## The band gap of films with (100) faces: a search for a target value

Our goal is a band gap of 3.52 eV, within 0.10 eV, and the candidates are 11 films with (100) faces. Each is calculated separately with HSE06 using the unnamed code. The table below lists, for each candidate, the mean nearest-neighbour distance obtained in earlier calculations.

```
candidate,crystal structure,film,mean nearest-neighbour distance (Å)
Sr5TeSe4(100),I4/m,19.9 Å,3.0769
HfO2(100),P2_1/c,10.0 Å,2.0292
AgSbS(100),Pnma,6.2 Å,2.4343
Ag3AsS4(100),Pmn2_1,15.5 Å,2.3062
Ga2O3(100),Pbcn,3.7 Å,1.8915
Sr3SiO(100),Pnma,7.1 Å,2.5909
SrO2(100),Cmcm,5.2 Å,1.7998
Sn2Te5(100),C2/m,11.7 Å,2.8370
Zn4CdTe4Se(100),Imm2,8.6 Å,2.5613
SrAlGaSe4(100),P4/nbm,15.3 Å,2.5166
CdAg2SiS4(100),I-42m,8.3 Å,2.2403
```

The choice of candidates is guided by what earlier results show for films with (100) faces, namely that those with a larger mean nearest-neighbour distance mostly have a smaller band gap. We start with SrO2(100), for which the calculation gives 3.90 eV. Because the last value is too high, the next candidate should have a larger mean nearest-neighbour distance. Ga2O3(100), at 1.8915 Å, is chosen and yields 3.52 eV. The calculation for Ga2O3(100) gives 3.52 eV, which meets the target of 3.52 eV. In total, two runs were needed.